Lattice parameter a of KCl (rock salt) as a function of share of Cl replaced by I

This section describes a search for the share of Cl replaced by I that brings the lattice parameter a of KCl (rock salt) to 6.4694 Å, within a tolerance of 0.0400 Å. All runs used PBEsol in Quantum ESPRESSO. Only the settings 0, 25, 50, 75 and 100 % are accessible in these calculations.

We started at 50 %, which gives 6.6773 Å. The result is too high, but with only one point the direction of change is unknown. A second run at 75 % gives 6.8427 Å. Fitting a straight line to the last two points gives an estimate of about 19 %. The next run is at the nearest available setting, 25 %, and gives 6.4748 Å. This is within the tolerance of the target, and the search ends here.